Here's a search for the share of Th replaced by Y at which ThP2 (Pnma) has a mean nearest-neighbour distance of 2.7286 Å (tolerance 0.0008 Å). All runs are PBEsol, done in the unnamed code. Runs are limited to 0, 25, 50, 75 and 100 %, and no other settings are available.

The first setting tried is 25 %, which gives 2.7263 Å. Too low. With only one point it isn't clear which way to move, so I tried 0 % next and got 2.7305 Å. So the search ends without a match. The results for 0 % and 25 % bracket 2.7286 Å, but both are outside the tolerance. The nearest is 0 % at 2.7305 Å, and a linear interpolation suggests the target would be reached at about 11 %.